**Lattice parameter a among crystals of space group P4/nmm that contain fluorine**

We look among 10 crystals of space group P4/nmm that contain fluorine for one with a lattice parameter a of 3.89 Å, within 0.02 Å. Each candidate is calculated separately with MACE-MPA-0 in MACE.

The mean atomic mass is already known for every candidate and is listed below.

| candidate | mean atomic mass (u) |
|---|---|
| BaClF | 64 |
| LaOF | 58 |
| BaBrF | 79 |
| PbIF | 118 |
| CaClF | 32 |
| Sr2FeO3F | 43 |
| PbBrF | 102 |
| SrClF | 47 |
| BaCdPF | 75 |
| PbClF | 87 |

In earlier work on crystals of space group P4/nmm that contain fluorine, crystals with a higher mean atomic mass mostly had a larger lattice parameter a. We rely on this trend, within crystals of space group P4/nmm that contain fluorine, to pick the next candidate.

1. The first candidate is SrClF, and its lattice parameter a comes out as 4.12 Å.
2. That is too high, so the next candidate has a lower mean atomic mass: CaClF, with 32 u. It gives 3.90 Å.

This is the crystal that meets the target of 3.89 Å, so the search is complete.